### CaCdBr4 (single layer): share of Ca replaced by Sr for a specified lattice parameter b

Task: find the share of Ca replaced by Sr at which the lattice parameter b of CaCdBr4 (single layer) reaches 7.31 Å, within 0.01 Å. Calculations with PBE in CP2K answer this. Calculations can be set up at 0, 25, 50, 75 and 100 % and at no other settings.

Starting at 100 % gives 7.48 Å. The first run already used a setting at the end of the range, and its value came out too high. That leaves only the settings on one side of it, so the next run uses 75 %. It gives 7.40 Å. A linear estimate from the last two runs puts the target at about 47 %. The run at 50 %, the closest setting, gives 7.32 Å. This is close enough to 7.31 Å. The search is complete.